Finding a crystal with a set effective electron mass among crystals of space group P3m1

The search covers 13 crystals of space group P3m1. Target: an effective electron mass of 0.16 mₑ, within 0.01 mₑ. Each candidate is calculated in turn, with r2SCAN in VASP. The geometries are PBE-relaxed. The table lists the minimum direct gap for each candidate. The values come from earlier calculations.

```
candidate,minimum direct gap (eV)
ScAlGa4N6,2.6
Al3BN4,4.7
MgCdSeS,1.7
Al6Sb2As3P,0.8
Na3Li3Bi2,0.6
Al2InBN4,1.5
Na3Li3Sb2,1.5
Ge2SnTe2Se,0.7
Al3InN4,1.7
Na3Li3As2,1.2
Al3Sb2As,0.7
YAl2InN4,1.8
YAlBN3,2.1
```

Among crystals of space group P3m1, a larger minimum direct gap mostly goes with a larger effective electron mass. Earlier results show this. The choice of candidate follows it. Na3Li3Bi2 is calculated first. It gives 0.08 mₑ. That is too low. The next candidate has a larger minimum direct gap: Al2InBN4, at 1.5 eV. It gives 0.31 mₑ. Linear estimate for the minimum direct gap: about 0.9 eV. Nearest remaining candidate: Al6Sb2As3P, at 0.8 eV. Result: 0.17 mₑ. This crystal meets the target of 0.16 mₑ. The search stops.